Problem: at which biaxial strain in the (0001) plane does the minimum direct gap of SiSe2 (P3_121) reach 1.54 eV, within 0.01 eV? We answer this with calculations using PBEsol in GPAW with local orbitals. Runs are possible only at the settings -1, -0.5, 0, +0.5 and +1 %.

Step 1: run at +1 %. The value is 1.70 eV. The first setting lies at the end of the range. Its value is too high. So the search continues on the one side that is left, with +0.5 %. This gives 1.65 eV.

The linear estimate is -0.60 %. Of the available settings, -0.5 % is nearest. It yields 1.54 eV. The value matches the target within the tolerance. The search is complete after three runs.